# Setting the in-plane stress of HfPtS4 (P2/m) by varying the biaxial strain in the (100) plane

The question is this. At which biaxial strain in the (100) plane does the in-plane stress of HfPtS4 (P2/m) reach 2.56 GPa, within 0.30 GPa? Calculations with PET-MAD-S 1.6+D3(BJ) in UPET 0.3.1 will answer it. Only the settings -2, -1, +1 and +2 % can be computed. Values between them are not available.

The first setting is -1 %. It gives -1.33 GPa.
The current value is too low. We recall that more stretching needs more tensile stress. This points to +2 % as the next setting, and the calculation gives 2.61 GPa.
This is within the tolerance. No further run is needed.